## A crystal with the wanted density of states near the Fermi level among crystals that contain lanthanum

Using optB88-vdW in SIESTA 5.4.2, we calculate the density of states near the Fermi level of 14 crystals that contain lanthanum one by one until one reaches 1.255 states/eV per atom within 0.020 states/eV per atom.

Known volume per atom of the candidates, from earlier calculations:

```
candidate	structure	volume per atom (Å³)
LiLaZn4Ge4	P4mm	19.96
La2Zn3Pt3	Amm2	20.25
La2In3Pt3	Amm2	23.59
La2GaCo2As	Imm2	21.03
LaZn5	P6/mmm	17.71
LaIr3Pb2	P6/mmm	22.04
La2AuPt	Amm2	26.51
LaCd	CsCl type	29.66
La2GaPt2As	Imm2	23.50
LaS	rock salt	25.76
LaScIr4	F-43m	18.24
KLaTa2O6	Fm-3m	13.17
LaAlAu3Si	P2/m	20.23
LaFeGe3	I4mm	19.40
```

For crystals that contain lanthanum, earlier results link a larger volume per atom mostly to a higher density of states near the Fermi level. The next candidate is chosen accordingly.

We start with La2AuPt. Its density of states near the Fermi level comes out as 0.825 states/eV per atom. Since the value is too low, we pick LaCd, whose volume per atom is larger at 29.66 Å³. The result is 1.261 states/eV per atom. This is the crystal that was looked for, and the search ends.